At what biaxial strain in the (11-20) plane is the volume per atom of HgZnTe2 (R3m) equal to 32.365 Å³, within 0.050 Å³? We settle this with PET-OMat-S+D3(BJ) calculations in UPET 0.3.1. In this set of calculations, runs are possible at -1, 0, +1 and +2 % and nowhere in between.

Starting at 0 %, we obtain 31.604 Å³. We are too low at the moment. Recall that stretching a crystal usually gives it more volume. Following that, we try +1 % next, which gives 31.963 Å³. A straight line through the last two runs reaches the target at about +2.1 %. The nearest available setting is +2 %, and it gives 32.337 Å³. That meets the target, so we stop after three runs.